Finding the biaxial strain in the (100) plane that gives BaSr2Ti3O9 (P4/mmm) a chosen density

The density of BaSr2Ti3O9 (P4/mmm) is to be brought to 5.46 g/cm³, within 0.01 g/cm³, by choosing the biaxial strain in the (100) plane. r2SCAN calculations in VASP are used. The possible settings are -0.5, 0, +0.5 and +1 %. Values between them were not calculated.

A first calculation at 0 % yields 5.42 g/cm³.
So far the value was too low. The search moved to -0.5 % because stretching a crystal usually lowers its density. This run gave 5.46 g/cm³.
This is close enough to the target. The search took two runs in all.